Task: among 11 crystals that contain indium, find one with a basal-plane phonon-limited resistivity at 300 K of 6.7 μΩ cm, within 0.2 μΩ cm. The basal-plane phonon-limited resistivity at 300 K is calculated one candidate at a time with PBEsol in the unnamed plane-wave code.

Below, the Drude plasma energy of each candidate, taken from earlier calculations.

```
candidate	Drude plasma energy (eV)
Li3In2 (R-3m)	5.4
InPd3 (I4/mmm)	5.7
InAgAu2 (P3m1)	6.6
InAgAuSn (P3m1)	7.0
In2Ni2SnSb (P-4m2)	4.8
InCuPd2 (P4/mmm)	4.9
InCu2 (P4/nmm)	9.3
Hf2InC (R-3m)	4.1
InCuSn (R-3m)	7.4
InAg2Au (P-3m1)	8.0
InAg2Au (P-6m2)	7.1
```

In earlier results on crystals that contain indium, Drude plasma energies and basal-plane phonon-limited resistivities at 300 K mostly move in opposite directions: a higher Drude plasma energy, a lower basal-plane phonon-limited resistivity at 300 K. That guides the choice.

First up: InAgAuSn. Result: 9.5 μΩ cm. Too high. A crystal with a higher Drude plasma energy comes next: InCu2, at 9.3 eV. It gives 4.7 μΩ cm. A straight line through the last two results puts the target at a Drude plasma energy of about 8.3 eV. Closest among those left is InAg2Au (P-3m1) (8.0 eV), which gives 5.8 μΩ cm. Linear estimate from the last two results: a Drude plasma energy near 6.9 eV. Of the remaining candidates, InAg2Au (P-6m2), at 7.1 eV, comes nearest. Result: 6.8 μΩ cm. This is the crystal that was looked for.